The biaxial strain in the (001) plane at which the strain normal to the plane of ScInN2 (P-4m2) equals -1.0 %, to within 0.2 %, is found by calculations in VASP with PBEsol. Runs can be carried out at -1, -0.5, +0.5 and +1 % and at no other setting.

The first run, at -1 %, gives 1.4 %. The current result is too high. It is known that a crystal that is stretched in a plane usually gets thinner across it. The search therefore moves to -0.5 %, which yields 0.7 %. Fitting a straight line to the last two runs gives roughly +0.71 %. The closest setting is +0.5 %, where the value is -0.7 %. Right direction, too short a step. The next run, at +1 %, gives -1.5 %. Between +0.5 % and +1 % there is no further setting, and the target -1.0 % falls between their results. Neither is within the tolerance. The best available setting is +0.5 %, which gives -0.7 %. Interpolating linearly gives an estimate of about +0.69 %.